Search among crystals of four elements for a set minimum direct gap

The aim is to find which of 10 crystals of four elements has a minimum direct gap of 0.182 eV, to within 0.040 eV. The minimum direct gap is calculated for one candidate at a time with LDA in SIESTA. The crystal structures were relaxed beforehand with r2SCAN+rVV10. Known values of mean atomic mass for the candidates are as follows.

```
candidate	structure	mean atomic mass (u)
Sn3Sb6Te11Se	Cm	122
AlB5P2N4	P3m1	17
Ge2BiSbTe5	R3m	124
GeSb2Te3Se	Pm	111
SnBiSbTe4	R-3m	137
MgZrGe2O5	P3m1	38
CaZnSn2O4	P4mm	51
MgHfGe2O5	P3m1	48
AgPbBrO	P4/nmm	103
Bi4Sb2Te8S	C2/m	142
```

The choice is guided by earlier results for crystals of four elements: in these, the minimum direct gap is mostly smaller where the mean atomic mass is higher. Starting with MgHfGe2O5, the result is 1.093 eV. The value is above the target. The next candidate has a higher mean atomic mass: Ge2BiSbTe5, at 124 u, which gives 0.351 eV. A straight line through the last two results puts the target at a mean atomic mass of about 141 u. Of the candidates left, Bi4Sb2Te8S comes nearest (142 u), and it gives 0.207 eV. With this result the crystal sought has been found, and the search ends.